The Debye temperature of ZrSiO4 (I4_1/amd) should come to 723.22 K (tolerance 1.00 K). The pressure is varied, and each setting is calculated with PBEsol in VASP. Calculations are limited to 0, 5, 10 and 20 GPa.

The first setting tried is 0 GPa, which gives 701.12 K. Too low on the first run, which already used an extreme setting. The remaining choices all lie on one side. Trying 10 GPa: 723.79 K. This meets the target of 723.22 K. Search ends.